This search looks for the biaxial strain in the (001) plane that brings the volume per atom of AlCl3 (C2/m) to 22.08 Å³ within 0.04 Å³, using VASP with PBE+D3(BJ). Calculations are possible at -2.25, -1.5, -0.75 and 0 %, and at no other settings.

The first run, at 0 %, gives 22.37 Å³. We know that stretching a crystal usually gives it more volume. With the current value too high, the workflow steps to -0.75 % and obtains 22.08 Å³. The result falls within the tolerance, which completes the search.